# Finding the share of Sn replaced by Ge that gives SnSeS (single layer) a chosen band gap

The task here is to find the share of Sn replaced by Ge that brings the band gap of SnSeS (single layer) to 0.371 eV, with a tolerance of 0.040 eV. The answer comes from calculations with RPBE+D3 using GPAW. Calculations are available only at the following settings: 0, 25, 50, 75 and 100 %.

A first run at 0 % yields 1.026 eV. Since the first run already sat at one end of the range of settings and its value was too high, the remaining candidates all lie on one side of it. Of these, 25 % comes next, and it gives 0.621 eV.

If we draw a straight line through the last two results, it meets the target near 40 %. We run at 50 %, the closest setting available, and obtain 0.460 eV. A straight line through the last two runs reaches the target at about 64 %. The nearest available setting is 75 %, which gives 0.344 eV. The result lies within the tolerance, so no further runs are needed.

The following table gathers every run from this section, in the order in which it was performed.

```
share replaced (%)  band gap (eV)
0                           1.026
25                          0.621
50                          0.460
75                          0.344
```